At which thickness of a film with (11-20) faces does the density of states near the Fermi level of TaWN2 (P-6m2) reach 0.35 states/eV per atom, within 0.02 states/eV per atom? Calculations with rev-vdW-DF2 in CP2K 2026.2 answer this. The crystal structures were relaxed beforehand with r2SCAN. Runs can be performed at 4.3, 5.8, 7.2 and 8.7 Å and at no other setting.

At 5.8 Å, the first result is 0.54 states/eV per atom. The result exceeds the target, and one run cannot show the way, so a run at 7.2 Å follows. It yields 0.43 states/eV per atom. The last step fell short in the right direction, so 8.7 Å, further on, comes next: 0.34 states/eV per atom. The target 0.35 states/eV per atom is met within the tolerance, which ends the search after three runs.

The table lists every run above in the order in which it was made.

| thickness (Å) | DOS within 0.2 eV of the Fermi level (states/eV per atom) |
|---|---|
| 5.8 | 0.54 |
| 7.2 | 0.43 |
| 8.7 | 0.34 |